There are 12 candidates, all crystals of space group Pm that contain arsenic. The goal is a Young's modulus of 25 GPa, with a tolerance of 2 GPa. Calculations use SevenNet-0 in SevenNet, one crystal at a time.

Known values of the formation energy, from earlier calculations, are as follows:

```
candidate,formation energy (eV/atom)
InBSbAs,0.172
AlBSbAs,0.086
Al3GaSb2As2,-0.302
Ga3In3Sb3As2P,-0.180
AlGaSbAs,-0.277
In8As5P3,-0.222
Ga6Sb2AsP3,-0.280
Al6Sb2AsP3,-0.424
Al3GaAs2P2,-0.525
In4Sb2AsP,-0.141
Ga3In3SbAs5,-0.242
Ga8Sb3As2P3,-0.262
```

Among crystals of space group Pm that contain arsenic, a higher formation energy mostly goes with a lower Young's modulus. Earlier results show this. The choice of candidate follows it. The first candidate is Al6Sb2AsP3. Its Young's modulus comes out at 73 GPa. The result is too high. Next is AlBSbAs, with a higher formation energy (0.086 eV/atom). It gives 72 GPa. That is too high. The next candidate has a higher formation energy: InBSbAs, at 0.172 eV/atom. It gives 25 GPa. The result matches 25 GPa. This crystal is the answer.